### Finding the share of As replaced by Sb at which ZnGaAsS (R3m) reaches a set density

The task is to find the share of As replaced by Sb at which ZnGaAsS (R3m) has a density of 4.894 g/cm³, within 0.010 g/cm³. The runs use r2SCAN+D3(BJ)-ATM in the unnamed code. At settings other than 0, 33.3, 66.7 and 100 %, no runs are possible.

Run one is made at 0 % and gives 4.779 g/cm³. Result of the first run: too low, at an extreme setting. That leaves the settings on one side only. Next: 33.3 %, which gives 4.860 g/cm³. Right direction, too short a step: 66.7 % is tried next and gives 4.923 g/cm³. Conclusion: no setting meets the target. 33.3 % and 66.7 % are neighbours, and the target of 4.894 g/cm³ falls between their results without either coming within the tolerance. Closest is 66.7 % at 4.923 g/cm³, and linear interpolation puts the target near 51 %.